For HfTiGe2 (Cmmm), find the biaxial strain in the (100) plane that gives a volume per atom of 17.631 Å³, to within 0.030 Å³. You compute each setting with PET-MAD-S 1.6 in UPET. Only the settings 0, +0.75, +1.5 and +2.25 % are available for runs.

The search begins at 0 %, which gives 17.137 Å³. The current value is too low. From physics we know that stretching a crystal usually gives it more volume, so +0.75 % is the sensible next choice. It yields 17.312 Å³. From a linear estimate, the target lies at about +2.12 %. You run the nearest setting, +2.25 %, which gives 17.651 Å³. The value is within the tolerance, and the search ends after three runs.